# HfSiGe2O8 (Pm): search over biaxial strain in the (001) plane for a target mean nearest-neighbour distance

The question was at which biaxial strain in the (001) plane the mean nearest-neighbour distance of HfSiGe2O8 (Pm) came to 1.861 Å, within 0.001 Å. This was answered by PBEsol calculations in the unnamed plane-wave code. The runs were limited to -1.6, -0.8, 0, +0.8 and +1.6 %. No other settings were possible.

Started at 0 %. Result: 1.870 Å. The value so far was too high. Since stretching a crystal usually moves its atoms apart, the next run used -0.8 %, on the side this pointed to, and gave 1.865 Å. A linear estimate placed the target at about -1.44 %. The run was made at -1.6 % instead, as the nearest possible setting, and gave 1.861 Å. That met the target within the tolerance. The search was closed after three runs.

The table below records every run, in the order in which it was carried out.

```
strain (%)  mean nearest-neighbour distance (Å)
0                                         1.870
-0.8                                      1.865
-1.6                                      1.861
```